I wanted to find the pressure at which LaP (rock salt) has a change in volume per atom of -4.6 %, give or take 0.3 %, and used rSCAN in GPAW 26.7.0 to get there. I can only run the calculations at 2, 4, 6 and 8 GPa, so the answer has to come from one of those settings.

I started at 8 GPa and got -8.5 %.

A run at one limit of the range gave a value that is too low. The search can only move inward from there. Next comes 6 GPa, with a result of -6.6 %.

From a linear estimate on the last two runs, the target should be at about 3.9 GPa. I went with 4 GPa, the nearest option, and it gives -4.7 %.

That falls inside the tolerance, and the search took three runs in total.